The aim here is to find the share of Ti replaced by Mn at which TiRu (CsCl type) has a lattice parameter a of 3.0460 Å, within 0.0010 Å. The calculations use PBEsol in the unnamed code. We only have calculations at 0, 6.25, 12.5 and 25 %, so those are the settings to choose from.

At 6.25 %, the first result is 3.0423 Å. The target is higher than that, but one point isn't enough to know which way to go. A run at 12.5 % gives 3.0361 Å.

The last two points, joined by a straight line, hit the target at about 2.5 %. At 0 %, the nearest setting on offer, the result is 3.0456 Å. That counts as a match for the target, and the search ends here after three runs.